Using PBE in VASP 6.6.1, we search for the share of As replaced by P at which the density of AlAs (zinc blende) comes to 2.62 g/cm³, allowing a deviation of 0.06 g/cm³. Our calculations admit no settings other than 0, 25, 50, 75 and 100 %.

The first run, at 100 %, gives 2.31 g/cm³.

An extreme setting starts the search, and its result falls short of the target. This leaves candidates on one side only. Among them, 50 % comes next and gives 3.00 g/cm³.

A straight line through the last two runs reaches the target at about 78 %. The nearest available setting is 75 %, and it gives 2.66 g/cm³.

The value falls within the tolerance, which concludes the search.